Using PBE in GPAW, we look for the biaxial strain in the (0001) plane that brings the density of CdGeN2 (P3m1) to 6.16 g/cm³, within 0.01 g/cm³. Any answer must be taken from the settings that can actually be run, which are 0, +1, +2 and +3 %.

At 0 %, the first value obtained is 6.34 g/cm³.

So far the result is too high, and we know that stretching a crystal usually lowers its density. That points to +2 % as the next setting. It gives 6.16 g/cm³.

That is close enough to the target of 6.16 g/cm³, and the search stops after two runs.